### A target band gap among crystals that contain indium

The aim is to find, among 12 crystals that contain indium, one with a band gap of 2.118 eV, to within 0.080 eV. The band gap is calculated with revPBE in FLEUR, one candidate at a time. All structures were relaxed with PBE before these calculations. Known values of mean atomic mass for all candidates are as follows.

| candidate | structure | mean atomic mass (u) |
|---|---|---|
| Sc3InN4 | Cmmm | 38.2 |
| LiIn2 | CdI2 type | 78.9 |
| InP | wurtzite | 72.9 |
| AlGaIn2O6 | R3 | 42.2 |
| InCoNi | P6_3/mmc | 77.5 |
| In2O3 | R-3c | 55.5 |
| In2AsP | P-4m2 | 83.9 |
| ScAlGaInN4 | Pm | 39.1 |
| Al3In2N5 | R-3m | 38.1 |
| GaIn2P3 | P3m1 | 65.4 |
| ScInN2 | R-3m | 46.9 |
| Mn3Zn2In | P4/mmm | 68.4 |

In crystals that contain indium, as earlier results show, a smaller band gap mostly accompanies a higher mean atomic mass. The search uses this as a guide.

The search starts with LiIn2, which gives 0.000 eV. Too low, so the search moves to a lower mean atomic mass and takes Al3In2N5, with 38.1 u. The result is 2.119 eV. The result is close enough to the target, and the search among crystals stops here.